The goal is a mean nearest-neighbour distance of 2.14 Å for ZrO2 (Pnma), within 0.02 Å. We look for the share of O replaced by S that gives it. The runs use PBEsol in the unnamed code. There are runs at 0, 25, 62.5, 75 and 100 %. Those are the only settings we can use.

The first run is at 62.5 %. It gives 2.27 Å. The value is above the target. We do not yet know the direction, so the next run is at 0 %. That gives 2.14 Å. That is close enough to the target. The search took two runs.